The aim of this search is to find the biaxial strain in the (001) plane at which the mean nearest-neighbour distance of Fe2Co3Cu3 (P4mm) reaches 2.4705 Å, within 0.0010 Å. Each setting is checked by a calculation with PBE in VASP 6.6.1. No runs can be made between the listed settings, which are 0, +1.2, +2.4 and +3.6 %.

A first calculation at 0 % yields 2.4787 Å. With the starting setting at the edge of what is available and its result above the target, the search can only proceed in one direction. It moves to +2.4 %, where the calculation returns 2.4670 Å. The linear estimate from the last two runs is about +1.7 %. Taking the nearest available setting, +1.2 %, the calculation gives 2.4728 Å. Because the results for the neighbouring settings +1.2 % and +2.4 % bracket the target of 2.4705 Å without either lying within the tolerance, no setting is selected. The nearer one is +1.2 %, which gives 2.4728 Å. A straight line through both results meets the target at approximately +1.7 %.